At which share of Te replaced by Se does the formation energy of Bi2Sb2Te5S (Pm) hit -0.25 eV/atom, within 0.01 eV/atom? We find out by running PBE+D3(BJ) calculations in GPAW. Keep in mind that the calculations can only be done at 0, 40, 60, 80 and 100 %.

Our first run is at 0 %. It comes out at -0.19 eV/atom. Too high at the very first setting, which was already at the edge of the range. So the search can only continue on one side, and 60 % is the next stop. It returns -0.27 eV/atom.

From the last two runs, a linear estimate lands at about 45 %. The closest setting we can use is 40 %. Result: -0.25 eV/atom. The search ends here, since this is within the tolerance. Total: three runs.